Among 10 crystals that contain oxygen, one is wanted with a density of 4.36 g/cm³, give or take 0.20 g/cm³. The density comes from SevenNet-0 calculations in SevenNet, run for one candidate at a time.

The mean atomic mass of each candidate is already known and listed below.

| candidate | structure | mean atomic mass (u) |
|---|---|---|
| Mg3SeO2 | P-3m1 | 31 |
| HfSiSn2O8 | P2 | 48 |
| ZnGeSnO4 | Imma | 46 |
| KLiTa2O6 | Pmm2 | 50 |
| Ca6GeSnO2 | Fm-3m | 46 |
| TiGe2SnO6 | P4/mmm | 41 |
| Hf2GeSnO8 | Immm | 56 |
| ScAlIn2O6 | P-6m2 | 40 |
| La2RuBiO6 | R3 | 68 |
| Hf3SnO8 | Amm2 | 65 |

Among crystals that contain oxygen, a higher mean atomic mass has mostly gone with a higher density in earlier results. That is a useful guide for picking the next candidate.

Starting with La2RuBiO6, the calculation gives 7.41 g/cm³. That is above the target. Next comes HfSiSn2O8, with a lower mean atomic mass of 48 u, and it gives 7.07 g/cm³. That is too high, so the next candidate has a lower mean atomic mass: ScAlIn2O6, with 40 u. It gives 5.37 g/cm³. A linear estimate based on the last two results gives a mean atomic mass of about 35 u. Since Mg3SeO2 is nearest among those left, at 31 u, it is calculated next and gives 3.91 g/cm³. After four runs, the search ends without a match. The results so far and the rule that guided the search point to a mean atomic mass between 31 u and 40 u, but none of the untried candidates falls in that range. The closest result was that of Mg3SeO2, at 3.91 g/cm³.